Setting strain along [001] under uniaxial stress to reach a chosen volume per atom in ZrAl (P4/mmm)

For ZrAl (P4/mmm), the question is which strain along [001] under uniaxial stress yields a volume per atom of 19.345 Å³, within 0.009 Å³. The answer is sought through MACE-MPA-0 calculations performed with MACE. Calculations are available only at the following settings: -1.6, -0.8, 0, +0.8 and +1.6 %.

The search begins at +1.6 %, which gives 19.364 Å³. At this stage the result is too high. It is known that stretching a crystal usually gives it more volume. The search therefore moves to 0 %, where the value is 19.279 Å³.

The results at 0 % and +1.6 % enclose the target. The next run, at +0.8 %, gives 19.320 Å³. Although the target of 19.345 Å³ lies between the results for the neighbouring settings +0.8 % and +1.6 %, neither is within the tolerance. The closest result belongs to +1.6 %, namely 19.364 Å³. By linear interpolation, the target would be reached at approximately +1.25 %.

All runs are summarised in the following table in chronological order.

| strain (%) | volume per atom (Å³) |
|---|---|
| 1.6 | 19.364 |
| 0 | 19.279 |
| 0.8 | 19.320 |